The task is to find the pressure that gives PbTe (rock salt) a band gap of 1.486 eV, to within 0.005 eV. The band gap is calculated with B3PW91 in PySCF 2.15.1. The crystal structures had been relaxed beforehand with a different method, PBEsol. Runs are possible at 0, 0.5, 1, 1.5 and 2 GPa and at no other setting.

The first run, at 0 GPa, gives 1.554 eV. The opening run sat at one end of the range of settings. Its value is too high. This leaves only the settings on one side. The search continues with 1 GPa, which yields 1.508 eV. The last two runs define a straight line. It meets the target at roughly 1.48 GPa, so the next run is at 1.5 GPa. The value is 1.486 eV. This lies within the tolerance. The search ends here.